Adjusting the biaxial strain in the (0001) plane to obtain a chosen minimum direct gap for Al3In2As5 (R3m)

This part of the report searches for the biaxial strain in the (0001) plane that gives Al3In2As5 (R3m) a minimum direct gap of 0.488 eV, within 0.010 eV, based on calculations with LDA in VASP. Only the settings 0, +1, +2 and +3 % were available for the runs.

A first run was made at 0 % and gave 0.571 eV.

Run one used an end setting and came out too high. That leaves settings on one side only. Next is +2 %, which gives 0.511 eV.

A straight line through the last two runs reaches the target at about +2.8 %, so the next run was made at the nearest available setting, +3 %, which gives 0.462 eV.

Neither +2 % nor +3 % meets the tolerance, although the target of 0.488 eV lies between their results and the two settings are neighbours. The closest result is 0.511 eV, from +2 %. Drawing a straight line between both results gives about +2.5 % for the target.

The table below lists all of the runs described above, in the order in which they were carried out.

| strain (%) | minimum direct gap (eV) |
|---|---|
| 0 | 0.571 |
| 2 | 0.511 |
| 3 | 0.462 |